## A search of crystals that contain magnesium for a given band gap

The search covers 12 crystals that contain magnesium for a band gap of 1.5 eV ± 0.1 eV. Each candidate is calculated separately with HSE06@PBE in GPAW 26.7.0. All structures had been relaxed with PBEsol before these calculations.

Known mean atomic mass for all candidates is listed below.

```
candidate   structure  mean atomic mass (u)
Mg3AsN           Pnma                    32
Mg3ZnSi4N8         P1                    23
MgTe        NiAs type                    76
MgIn2S4        spinel                    55
MgZnCd2S4          Cm                    55
MgF2         fluorite                    21
MgZn3S4          P3m1                    44
Mg2SeS           P3m1                    40
MgPbS2          P-4m2                    74
MgZn5Se6         Pmm2                    69
MgZn2SeS2        Imm2                    50
MgSiO3             Cm                    20
```

Among crystals that contain magnesium, a higher mean atomic mass has mostly gone with a smaller band gap in earlier results. The search uses this to choose candidates. The search starts with MgZn2SeS2: band gap is 3.2 eV. To bring the value down, MgZn5Se6 (mean atomic mass 69 u, so higher) is tried: 2.5 eV. The value is too high. MgTe, whose mean atomic mass is higher at 76 u, gives 1.5 eV. That meets the target within the tolerance. This crystal is the one sought, and the search ends here.